At which pressure does CuBr (Pa-3) attain a lattice parameter a of 6.781 Å (tolerance 0.009 Å)? This is addressed with PBEsol calculations performed in VASP 6.6.1. Calculations are available only at the following settings: 0, 2, 4 and 6 GPa.

The first run, at 6 GPa, gives 6.602 Å. The current value is too low. Since pressure usually shortens the lattice parameters, the next run uses 2 GPa and gives 6.709 Å. Taking the last two results as linear gives about -0.7 GPa for the target. The nearest available setting is 0 GPa, with 6.775 Å. This lies within the tolerance, and the search ends.